The task is to find which of 11 crystals that contain silicon has a volume per atom of 10.505 Å³, within 0.500 Å³. The volume per atom is calculated for one candidate at a time with PBEsol in GPAW 26.7.0.

The table below gives the known mean atomic mass for every candidate.

```
candidate          mean atomic mass (u)
Si3Sn5 (P3m1)                     84.73
ZrPtSi2 (Pmc2_1)                  85.62
W2Si (I4/mcm)                    131.92
CoNiSiGe (P4mm)                   54.59
Hf4Ta5MoSi6 (P3)                 117.70
CoPtSi2 (P2_1)                    77.55
SiGe2Sn (Cm)                      73.01
NiRuSi2 (P4/mmm)                  53.98
HfTaSi2Ge2 (C2)                   93.48
PtSi (I-4m2)                     111.58
ZrHfTiSiO8 (Imm2)                 39.47
```

The choice of candidate follows a trend from earlier results for crystals that contain silicon: where the mean atomic mass is higher, the volume per atom is mostly larger as well. The first run, for PtSi, yields a volume per atom of 15.392 Å³. To lower the result, the search moves to a lower mean atomic mass, choosing ZrPtSi2 (85.62 u). Its result is 16.207 Å³. Contrary to the rule of thumb, ZrPtSi2 lies further from the target, which shows that mean atomic mass alone does not decide. The search goes on. Since the value is above the target, a crystal with a lower mean atomic mass is chosen next. This is NiRuSi2, at 53.98 u, and it gives 11.739 Å³. The last two results define a straight line that meets the target at a mean atomic mass of about 45.24 u. The nearest remaining candidate, ZrHfTiSiO8 at 39.47 u, yields 10.841 Å³. The result is close enough to the target, and the search stops at this crystal.